**A target minimum direct gap among films that contain magnesium**

The task is to identify which of 10 films that contain magnesium reaches a minimum direct gap of 2.257 eV within 0.060 eV. Calculations with PBE in VASP treat one candidate at a time. The mean nearest-neighbour distance of the candidates, as obtained in earlier calculations, is summarised in the following table.

```
candidate        crystal structure    film  mean nearest-neighbour distance (Å)
MgGeP2(110)                  I-42d   8.2 Å                               2.3574
MgZnF4(100)                   Cmmm  13.4 Å                               1.9983
MgZn2CdTe4(010)                 Cm   9.0 Å                               2.6790
Mg3TeSeS(11-20)               P3m1   8.6 Å                               2.5154
MgZnO2(11-20)                P-6m2   7.0 Å                               1.9783
MgCdS2(11-20)                 R-3m  15.2 Å                               2.5667
SrMg2Bi2(11-20)              P-3m1   9.7 Å                               3.0139
MgCd2O3(10-10)               P-3m1   5.6 Å                               2.0766
MgPb2Te2Se(110)               I4mm   9.4 Å                               2.9171
MgCd4Se5(11-20)                R3m   8.7 Å                               2.6071
```

For films that contain magnesium, earlier results indicate that the mean nearest-neighbour distance and the minimum direct gap mostly move in opposite directions: a larger mean nearest-neighbour distance tends to accompany a smaller value of minimum direct gap. The choice of candidates follows this.

The search starts with MgZn2CdTe4(010), whose minimum direct gap comes out as 1.773 eV. This result is too low, so the next candidate has a smaller mean nearest-neighbour distance: Mg3TeSeS(11-20), with 2.5154 Å. It gives 2.306 eV. This crystal matches the target 2.257 eV, so the search stops here after two runs.